**Screening crystals of space group P3m1 that contain nitrogen for a target maximum zone-centre phonon frequency without LO shift**

Here the question is which crystal among 11 crystals of space group P3m1 that contain nitrogen reaches a maximum zone-centre phonon frequency without LO shift of 771 cm⁻¹, within 20 cm⁻¹. We calculate the maximum zone-centre phonon frequency without LO shift candidate by candidate with PBE in CP2K.

Before starting, we gather the volume per atom of each candidate from earlier calculations in the following table.

\begin{tabular}{lr}
\hline
candidate & volume per atom (Å³) \\
\hline
YScN2 & 15.699 \\
InSbAsN & 23.804 \\
In2PN & 21.205 \\
HgSiAsN & 19.461 \\
CdSnSbN & 26.072 \\
YAl2N3 & 13.079 \\
ScGaAsN & 18.609 \\
YScInN3 & 13.143 \\
ScInPN & 19.913 \\
B2PN & 8.860 \\
AlB2PN2 & 9.559 \\
\hline
\end{tabular}

Since earlier results for crystals of space group P3m1 that contain nitrogen show that those with a larger volume per atom mostly have a lower maximum zone-centre phonon frequency without LO shift, we let the volume per atom guide our choice.

We start with B2PN, whose maximum zone-centre phonon frequency without LO shift comes out as 956 cm⁻¹. Because the value is above the target, we look for a larger volume per atom and take YScInN3 (13.143 Å³). Its result is 574 cm⁻¹. A straight line through the last two results puts the target at a volume per atom of about 10.934 Å³. Of the candidates left, AlB2PN2 is closest, at 9.559 Å³. It gives 961 cm⁻¹. From the last two results, a linear estimate gives a volume per atom of roughly 11.319 Å³. Among the candidates left, YAl2N3 is nearest with 13.079 Å³. The result is 759 cm⁻¹. That makes this crystal the one sought, and no further candidates need to be checked.